A wanted transverse speed of sound among crystals that contain boron

Task: among 15 crystals that contain boron, find one with a transverse speed of sound of 1.56 km/s, within 0.10 km/s. I compute one candidate at a time, using PET-OMAD-S in UPET. Known mean atomic mass for all candidates:

\begin{tabular}{lr}
\hline
candidate & mean atomic mass (u) \\
\hline
Lu2HfB6 (R-3m) & 65.92 \\
HfTiB2 (R-3m) & 61.99 \\
InBSb2 (P-4m2) & 92.29 \\
Sc3PbB (Pm-3m) & 70.58 \\
Zr2HfB6 (R-3m) & 47.31 \\
CuBTe2 (I-42d) & 82.39 \\
Cr2B (I4/mcm) & 38.27 \\
GaBN2 (P-4m2) & 27.14 \\
Al3GaInB3N8 (Pm) & 25.62 \\
Cd3Pb3B2C2 (P-6m2) & 100.45 \\
AlGaInB5N8 (Pm) & 23.60 \\
In4B2Sb3P3 (P3m1) & 78.26 \\
InBAsN (R3m) & 53.64 \\
TiB (rock salt) & 29.34 \\
InBSbP (P3m1) & 69.59 \\
\hline
\end{tabular}

Previous results for crystals that contain boron link mean atomic mass and transverse speed of sound. Those with a higher mean atomic mass mostly have a lower transverse speed of sound, and I choose on that basis.

I start with HfTiB2. Its transverse speed of sound comes out at 3.08 km/s.

The result is above the target, so the next pick has a higher mean atomic mass. That is InBSb2, with 92.29 u, and it gives 2.11 km/s.

Too high. Moving to a higher mean atomic mass, the next choice is Cd3Pb3B2C2 (100.45 u), which yields 1.63 km/s.

That matches 1.56 km/s, so the search ends here.